Targeting a specified density in GeSnO2 (P4/nmm) through control of biaxial strain in the (001) plane

Calculations with r2SCAN+rVV10, performed in VASP, are used to determine the biaxial strain in the (001) plane at which the density of GeSnO2 (P4/nmm) equals 6.15 g/cm³ to within 0.03 g/cm³. Calculations are available only at the following settings: -3, -1.5, 0, +1.5 and +3 %.

The first run, at 0 %, gives 6.04 g/cm³.

So far the value is too low. It is known that stretching a crystal usually lowers its density. The search therefore moves to −1.5 %, and the result is 6.17 g/cm³.

The target of 6.15 g/cm³ is thereby met within the tolerance, and the search stops here.